# Finding the pressure that gives CuO (P4_2/mmc) the wanted mean nearest-neighbour distance

At which pressure does the mean nearest-neighbour distance of CuO (P4_2/mmc) reach 1.942 Å, within 0.002 Å? To answer this, we ran PBE calculations in VASP. Keep in mind that results exist only at 0, 2, 4, 6 and 8 GPa.

Starting at 0 GPa, we get 1.960 Å. So far the result is too high. We know that pressure usually brings the atoms closer together, so the search moves to 4 GPa. That run gives 1.945 Å. Still short of the target, though moving the right way. Going on to 6 GPa gives 1.937 Å. Neither 4 GPa nor 6 GPa gives a result within the tolerance, although the target of 1.942 Å lies between them and no setting sits in between. The best available is 4 GPa, which gives 1.945 Å. Drawing a straight line between the two results, the target would be reached at roughly 4.8 GPa.